Which of the crystals that contain vanadium has the wanted mean nearest-neighbour distance?

We search 15 crystals that contain vanadium for a mean nearest-neighbour distance of 2.66 Å, within 0.03 Å, calculating one candidate after another with PET-OMat-S as implemented in UPET. For guidance, the table below gives the known mean atomic mass of every candidate.

| candidate | mean atomic mass (u) |
|---|---|
| TiV2W (Heusler) | 83 |
| ZrVSiGe (Pmm2) | 61 |
| NbV (CsCl type) | 72 |
| Li2VTe2 (P-4m2) | 64 |
| VNi2Sn (Heusler) | 72 |
| VCo4Ru5 (P4/mmm) | 79 |
| TiVCr4C4 (C2/m) | 35 |
| VAl2BiO6 (R3) | 41 |
| VPdTe2S2 (P2/m) | 79 |
| TaVFe2O8 (Amm2) | 39 |
| VSi2 (I4/mmm) | 36 |
| VNi4Mo (Pmmn) | 64 |
| Ta3V8W (R3m) | 95 |
| Na2VCS (P-6m2) | 28 |
| VGa2 (P6/mmm) | 63 |

Among crystals that contain vanadium, earlier results indicate that the mean atomic mass and the mean nearest-neighbour distance tend to rise together. This is used to guide the choice.

First up is TaVFe2O8, which gives 1.83 Å. Too low, so a higher mean atomic mass is called for. The next choice is Ta3V8W, at 95 u, and it yields 2.65 Å. So this crystal is the one sought, found in two runs.